Here the question is at which biaxial strain in the (001) plane the density of Co2PdPt (Pmmm) comes to 13.223 g/cm³ (within 0.020 g/cm³). Calculations with EAM in LAMMPS provide the answer. Runs are available at -1.5, -0.75, 0, +0.75 and +1.5 % and at no other settings.

At +0.75 %, the starting point, the result is 13.330 g/cm³. The value so far is too high. Since stretching a crystal usually lowers its density, the next run moved to +1.5 %, which gave 13.231 g/cm³. This is close enough to 13.223 g/cm³ to satisfy the tolerance, and the search stops at this point.